Target: a density of 9.790 g/cm³, within 0.300 g/cm³. Candidates: 16 crystals of two elements. Method: PBEsol in VASP, one candidate per run. The following table lists the candidates with their mean atomic masses, which are known beforehand.

\begin{tabular}{lrr}
\hline
candidate & structure & mean atomic mass (u) \\
\hline
Rb3As & P6\_3/mmc & 83 \\
LiAg7 & Fm-3m & 95 \\
Ti5S4 & I4/m & 41 \\
Fe3Ni2 & I4/mmm & 57 \\
PtRu3 & P-6m2 & 125 \\
NiSn2 & P-3m1 & 99 \\
YFe5 & P6/mmm & 61 \\
Fe2Ni & P-3m1 & 57 \\
MnSe2 & Pa-3 & 71 \\
La3Zn & Cu3Au type & 121 \\
ZnAg & C2/m & 87 \\
V5Al & Cmmm & 47 \\
Al5Hg & P-6m2 & 56 \\
NbSi & Cmcm & 60 \\
FeNi2 & Pmmm & 58 \\
PtSi & NiAs type & 112 \\
\hline
\end{tabular}

Among crystals of two elements, a higher mean atomic mass has mostly been found together with a higher density in earlier results. This trend is used to select candidates.

Starting with PtRu3, the result is 15.031 g/cm³. Too high. Moving to a lower mean atomic mass, the next run is MnSe2 (mean atomic mass 71 u), with a result of 7.253 g/cm³. A straight line through the last two results puts the target at a mean atomic mass of about 89 u. Of the remaining candidates, ZnAg comes nearest (87 u), and it gives 9.487 g/cm³. The result falls short of the target. The next candidate has a higher mean atomic mass: LiAg7 (95 u), which gives 9.664 g/cm³. This crystal is the one sought, and the search ends.